The task is to find the biaxial strain in the (010) plane that brings the volume per atom of TiNbV2O8 (Pm) to 16.79 Å³, within 0.05 Å³, with PBEsol calculations in VASP. Runs could be performed at -2, -1, 0, +1 and +2 % and at no other settings.

A first calculation at +1 % gives 17.02 Å³. The value so far is too high. Since stretching a crystal usually gives it more volume, the next setting is -1 %, which gives 16.56 Å³. By a linear estimate from the last two runs, the target lies at about 0.0 %. The nearest setting, 0 %, yields 16.80 Å³. With 16.80 Å³ at 0 %, the target is met after three runs.